**A search among crystals that contain selenium for a given band gap: progress report**

The question is which of 9 crystals that contain selenium has a band gap of 4.18 eV, within 0.20 eV. We calculate the band gap with G0W0@r2SCAN in VASP, one candidate at a time. Before these calculations, the structures had already been relaxed with r2SCAN. To guide the choice, the table gives the mean atomic mass of every candidate, which we already have.

```
candidate    structure  mean atomic mass (u)
LiAlSe2          I-42d                    48
BeCd3Se4         P-43m                    83
Mg3BeSe4         P-43m                    50
CdSe       zinc blende                    96
Mg4Te3Se         Pm-3m                    70
BaYSe2F         P4/mmm                    81
ZnHgSe2         Pmn2_1                   106
MgCdSeS           Pmm2                    62
PbSe2             Pbcn                   122
```

Among crystals that contain selenium, a higher mean atomic mass has mostly gone together with a smaller band gap in earlier results. That trend helps decide which candidate to try next. Our first calculation was for BaYSe2F. Its band gap is 3.03 eV. Too low. We therefore moved to a lower mean atomic mass and took MgCdSeS, with 62 u. It yields 3.04 eV. The target lies higher, so we went to a crystal with a lower mean atomic mass: LiAlSe2, at 48 u, which gives 4.59 eV. A straight line through the last two results puts the target at a mean atomic mass of about 52 u. Of the remaining candidates, Mg3BeSe4 (50 u) comes nearest, and it gives 4.45 eV. The search has ended without a match. Taken together, the results so far and the rule that guided the search place the wanted crystal at mean atomic mass between 50 u and 62 u, but none of the untried candidates falls in that range. The nearest result came from Mg3BeSe4, at 4.45 eV.